Biaxial strain in the (001) plane as a handle on the volume per atom of ScTiCu2 (P4/mmm)

For ScTiCu2 (P4/mmm), the task is to tune the biaxial strain in the (001) plane until the volume per atom is 15.84 Å³ to within 0.02 Å³. The calculations were done with MACE-MPA-0 in MACE. Keep in mind that runs are only possible at -3.6, -2.4, -1.2 and 0 %, so the answer has to be one of those settings.

First run: 0 %, giving 16.02 Å³. The current value is too high, and stretching a crystal usually gives it more volume. That makes -1.2 % the sensible next step. It gave 15.85 Å³. That sits within the tolerance of the target, so no further runs are needed. Total: two runs.